### A crystal with a wanted band gap among crystals of three elements

Suppose a band gap of 3.53 eV is required, within 0.10 eV. Which of 13 crystals of three elements provides it? We calculate candidates one at a time, using GPAW 26.7.0 with HSE06@PBE. The crystal structures used here had previously been relaxed with PBE.

Already available for each candidate is its mean atomic mass, as listed here.

| candidate | structure | mean atomic mass (u) |
|---|---|---|
| Hg2B2O5 | P-1 | 56 |
| AlGa2N3 | Imm2 | 35 |
| GaAlN2 | P-4m2 | 31 |
| Zn5CdO6 | Cm | 45 |
| MgCd2Te3 | I-4m2 | 105 |
| AlB5N6 | R3 | 14 |
| Si2SnO6 | C2 | 30 |
| Cs6Cl4O | R-3c | 87 |
| CaGa2P2 | P6_3/mmc | 48 |
| Ge3SnO8 | C2/m | 39 |
| MgCd2Te3 | P3m1 | 105 |
| NbAlO4 | P-4m2 | 31 |
| Si3GeC4 | R3m | 26 |

Among crystals of three elements, earlier results show that the band gap is mostly smaller where the mean atomic mass is higher. This rule guides the search.

A first calculation on CaGa2P2 returns 0.76 eV. To bring the value up, the next candidate has a lower mean atomic mass: AlB5N6 (14 u). It returns 6.62 eV. To bring the value down, Zn5CdO6 is calculated (mean atomic mass 45 u, higher): 2.05 eV. Drawing a straight line through the last two points suggests a mean atomic mass of roughly 35 u. We take AlGa2N3, with 35 u, and obtain 3.56 eV. That result matches the target of 3.53 eV, and the search stops after four runs.